At which strain along [0001] under uniaxial stress does ZrHfNi2Sn2 (R3m) reach a density of 9.61 g/cm³, within 0.01 g/cm³? This is answered with LDA calculations in GPAW 26.7.0. Only the settings -2, -1, 0, +1 and +2 % are available for calculation.

The search starts at +2 %, which gives 9.56 g/cm³. The search has so far given a value that is too low. We used the fact that stretching a crystal usually lowers its density to choose the next setting. That setting is +1 %. The result is 9.61 g/cm³. The target is met within the tolerance. The search ends with this run.